Among 9 crystals that contain boron, which one has a density of 16.7 g/cm³, within 0.3 g/cm³? We calculate the density one candidate at a time with PBE in Quantum ESPRESSO. The table below gives the mean atomic mass, which we already have for each candidate.

| candidate | structure | mean atomic mass (u) |
|---|---|---|
| Ti3AlB | Pm-3m | 36.3 |
| TiReB | Fmmm | 81.6 |
| ZrB2 | P6/mmm | 37.6 |
| TaReB | Fmmm | 126.0 |
| BaSnB2O6 | R-3 | 37.4 |
| Ba3BPO7 | P6_3mc | 47.1 |
| AlBN2 | P-4m2 | 16.5 |
| GaBSbP | Pmm2 | 58.3 |
| Y2In3BAs6 | Cm | 81.9 |

So, going by earlier results for crystals that contain boron, a higher mean atomic mass mostly means a higher density, and that is how the candidate is chosen. The first candidate is BaSnB2O6, with a density of 4.7 g/cm³. The value is too low. The next choice is therefore TaReB, which has a higher mean atomic mass of 126.0 u, and its result is 16.6 g/cm³. So the search stops here, since this crystal is the one we were after, found after two runs.